At which biaxial strain in the (001) plane does the density of Nb3WO8 (C2/m) come to 7.210 g/cm³, within 0.007 g/cm³? The following runs with PBEsol in the unnamed code settle this. The workflow can run calculations only at -2.25, -1.5, -0.75 and 0 %.

A first run at 0 % yields 7.122 g/cm³.
The current value is too low. Since stretching a crystal usually lowers its density, the next setting has to lie on the side that corrects this, which is −0.75 %. It gives 7.165 g/cm³.
A straight line through the last two runs reaches the target at about −1.53 %. The nearest setting available is −1.5 %, which gives 7.213 g/cm³.
Since this is close enough to 7.210 g/cm³, within the tolerance, no further runs are needed. The search took three runs in total.